Here we're looking for the strain along [11-20] under uniaxial stress that gives WS2 (P6_3/mmc) a transverse strain of −0.21 %, within 0.04 %. The calculations are done with GFN1-xTB in tblite 0.8.0. The runs are limited to -2.4, -1.2, +1.2 and +2.4 %, with nothing in between.

We start at −2.4 % and get 0.38 %. We know that a crystal that is stretched in one direction usually shrinks across it. With the current value too high, the sensible next step is −1.2 %, and that gives 0.17 %.

If you draw a straight line through the last two points, it reaches the target near +1.0 %. So we go to +1.2 %, the closest available, and get −0.20 %. This is close enough to −0.21 %, within the tolerance, so the search is done after three runs.